# Target minimum direct gap of GeBiSb3S7 (P3m1): determination of the pressure

The pressure is sought at which GeBiSb3S7 (P3m1) has a minimum direct gap of 0.278 eV within 0.009 eV. Each run is an LDA calculation in VASP. Geometries come from a prior relaxation with rVV10. The accessible settings are limited to 0, 0.5, 1 and 2 GPa.

The first run, at 0 GPa, gives 0.354 eV.

With the first run at an extreme setting giving too high a value, the search can continue on one side only. It continues with 1 GPa, which gives 0.253 eV.

The results at 0 GPa and 1 GPa bracket the target. A run at 0.5 GPa, between them, gives 0.300 eV.

The search ends without a match. Settings 0.5 GPa and 1 GPa are neighbours whose results bracket 0.278 eV, yet both fall outside the tolerance. Closest is 0.5 GPa, at 0.300 eV, and a straight line between the two results meets the target near 0.73 GPa.

All runs described above, in order of execution:

| pressure (GPa) | minimum direct gap (eV) |
|---|---|
| 0 | 0.354 |
| 1 | 0.253 |
| 0.5 | 0.300 |